# Finding a wanted density of states near the Fermi level among crystals that contain molybdenum

Which of 10 crystals that contain molybdenum has a density of states near the Fermi level of 0.872 states/eV per atom, within 0.030 states/eV per atom? We calculate the density of states near the Fermi level one candidate at a time with PBEsol in SIESTA.

From earlier calculations we already know the mean nearest-neighbour distance of each candidate:

```
candidate           mean nearest-neighbour distance (Å)
Ti2RuMo (P4/mmm)                                  2.669
Cu2Mo (P6/mmm)                                    2.436
TaMo2CN2 (P-6m2)                                  2.183
MoSnS4 (Cmmm)                                     2.407
TiTaMo2 (Heusler)                                 2.745
TaMo3 (Cu3Au type)                                2.841
Ni6WMo (P-6m2)                                    2.511
NiWMo (P3m1)                                      2.628
ZrMoN2 (P4/mmm)                                   2.216
TiMoN (I4_1md)                                    2.054
```

We let earlier results for crystals that contain molybdenum guide the choice. In those, the ones with a larger mean nearest-neighbour distance mostly have a higher density of states near the Fermi level. The search begins with NiWMo, which gives 1.070 states/eV per atom. We need to come down, so we try a smaller mean nearest-neighbour distance: Ni6WMo at 2.511 Å, which gives 0.878 states/eV per atom. That matches the target of 0.872 states/eV per atom, so this is the crystal we were looking for, found after two runs.